Task: tune the thickness of a film with (0001) faces until Ti (hcp) has a density of states near the Fermi level of 1.74 states/eV per atom, within 0.03 states/eV per atom. All runs are PBE in FLEUR. The available settings are limited to 4.6, 9.3, 13.9 and 18.6 Å, and the answer must be sought among these.

First run at 13.9 Å: 1.51 states/eV per atom. That is too low, and one run doesn't show which way to go, so we tried 4.6 Å next. It gives 2.07 states/eV per atom. With the target between 4.6 Å and 13.9 Å, the next run is at 9.3 Å. It gives 1.73 states/eV per atom. That matches 1.74 states/eV per atom within the tolerance. Search finished.

Here are all the runs from above, in the order they were made:

| thickness (Å) | DOS within 0.2 eV of the Fermi level (states/eV per atom) |
|---|---|
| 13.9 | 1.51 |
| 4.6 | 2.07 |
| 9.3 | 1.73 |